Bi5SbTe9 (Cm): setting the density by varying the share of Te replaced by S

At which share of Te replaced by S does the density of Bi5SbTe9 (Cm) come to 6.984 g/cm³, within 0.090 g/cm³? This was determined from rev-vdW-DF2 calculations in VASP. Only a fixed set of settings can be used for the runs, namely 0, 11.1, 55.6, 77.8 and 100 %.

The first run, at 55.6 %, gives 6.817 g/cm³. Because the value lies below the target and the direction is unknown after one run, a run at 0 % followed. It gives 7.395 g/cm³. The target is bracketed by 0 % and 55.6 %. At 11.1 %, which lies between them, 7.290 g/cm³ is obtained. The closest result is 6.817 g/cm³, obtained with 55.6 %, and it is still outside the tolerance. The target of 6.984 g/cm³ lies between the results for 11.1 % and 55.6 %, which are neighbouring settings, so no further setting can be tried. Linear interpolation gives about 40 % as the point where the target would be reached.